### Search over share of Al replaced by Ga for a target density of Sc2Al2InN5 (R-3m)

The target was a density of 6.024 g/cm³ for Sc2Al2InN5 (R-3m), with a tolerance of 0.050 g/cm³, and the setting to find was the share of Al replaced by Ga. All runs used PBEsol in VASP. The calculations could only be run at 0, 25, 50, 75 and 100 %.

The first run, at 25 %, gave 5.576 g/cm³. This was too low. With only one result I could not tell which way to move, so the second run was at 75 %, giving 6.129 g/cm³. Since the target fell between the values at 25 % and 75 %, I tried 50 %, which lies in between. That gave 5.854 g/cm³. The target of 6.024 g/cm³ could not be reached with the available settings. It sat between the results for the adjacent settings 50 % and 75 %, neither of which was within the tolerance. 75 % was the closer one, at 6.129 g/cm³, and linear interpolation suggested about 65 %.

Below is the full list of runs, in the same order as they were made.

| share replaced (%) | density (g/cm³) |
|---|---|
| 25 | 5.576 |
| 75 | 6.129 |
| 50 | 5.854 |